We want a crystal among 15 crystals that contain zirconium whose Debye temperature is 339.18 K to within 20.00 K. Each candidate is calculated separately with PET-OMAD-S in UPET 0.3.1. The table lists the known mean atomic mass of every candidate.

```
candidate	structure	mean atomic mass (u)
ZrSi4GeN8	F-43m	27.73
ZrPtSn2S8	C2/m	65.02
ZrHfN2	R-3m	74.43
Zr4AlSn	P-6m2	85.10
Zr4HfCN4	Imm2	61.14
ZrCoBi	half-Heusler	119.71
ZrHfV4	Cm	78.91
ZrNb2Mo3N6	P3m1	54.08
ZrVPd2Si4	Pmmm	58.42
Zr3Hf3WN7	I4mm	77.93
ZrPt3Si3Ge	Pm	104.17
Zr4TeSeN4	C2/m	62.75
ZrHfBe10	P6/mmm	29.99
ZrTi3Si4	Pm	43.40
ZrHfSi2O8	I-4m2	37.82
```

The choice follows a trend from earlier results for crystals that contain zirconium: where the mean atomic mass is higher, the Debye temperature is mostly lower.

The first calculation, for ZrHfN2, gives a Debye temperature of 534.92 K. Since the value exceeds the target, we pick Zr4AlSn, with a higher mean atomic mass of 85.10 u. Its result is 329.90 K. With this result, the crystal fits the target of 339.18 K, and no further candidates are needed. The search took two runs.